## How the biaxial strain in the (0001) plane sets the mean nearest-neighbour distance of BiFeO3 (R3c)

Using PBEsol in VASP 6.6.1, we will search for the biaxial strain in the (0001) plane at which the mean nearest-neighbour distance of BiFeO3 (R3c) comes to 2.0371 Å, allowing a deviation of 0.0009 Å. You cannot pick any value you like here. Runs are possible at -1, -0.5, 0, +0.5 and +1 %, and at no other settings.

Our first try is at 0 %, and it gives 2.0309 Å. So far the value is too low. Since stretching a crystal usually moves its atoms apart, the next setting should lie on the side this points to, so we try +1 %. It gives 2.0391 Å. Between 0 % and +1 % the result crosses the target. A run at +0.5 %, inside that range, gives 2.0344 Å. Neighbouring settings +0.5 % and +1 % bracket the target of 2.0371 Å, yet neither comes within the tolerance, so no setting works here. Of the two, +1 % comes closest, giving 2.0391 Å. Drawing a straight line between the two results, we would reach the target at about +0.79 %.